## Target minimum direct gap within crystals of four elements

This search goes through 16 crystals of four elements looking for a minimum direct gap of 2.73 eV (tolerance 0.30 eV). Each candidate is calculated on its own, using B3LYP in VASP. All geometries had been relaxed with r2SCAN before this step. We already have the mean atomic mass for all candidates, listed here:

\begin{tabular}{lrr}
\hline
candidate & structure & mean atomic mass (u) \\
\hline
Al2Ga2Sb3As & R3m & 79.20 \\
ScAl2GaO6 & R3 & 26.46 \\
Y2Sc3Al3N8 & Cm & 31.61 \\
CaZnC2O6 & R-3 & 22.55 \\
BaGaBO4 & Pnma & 40.27 \\
CaMgC2O6 & R-3 & 18.44 \\
Rb2KScF6 & Fm-3m & 36.90 \\
HgPb5Te3S3 & P3m1 & 142.96 \\
Sr2TiSnO6 & P4/mmm & 43.78 \\
Al2Ga3InN6 & P-4m2 & 38.50 \\
SrCdPF & P4/nmm & 62.50 \\
Ca2TiSnO6 & P4/mmm & 34.27 \\
Sc2AsPO8 & I-4m2 & 26.98 \\
Zn4Te2SeS & P3m1 & 78.47 \\
Cd3TeSeS & Imm2 & 95.98 \\
ZrTiPb2O6 & R3m & 64.95 \\
\hline
\end{tabular}

Among crystals of four elements, a higher mean atomic mass mostly goes with a smaller minimum direct gap in earlier results. We use that to guide the choice.

Starting with Al2Ga3InN6: 3.12 eV. Too high, so we chose Sr2TiSnO6, with a higher mean atomic mass of 43.78 u. It gives 4.04 eV. The result for Sr2TiSnO6 goes against the guide, so there is more at play than mean atomic mass. We keep going. Since the value exceeds the target, the next candidate is SrCdPF, whose mean atomic mass is higher at 62.50 u. Its result is 2.51 eV. This is the crystal we were looking for, found after three runs.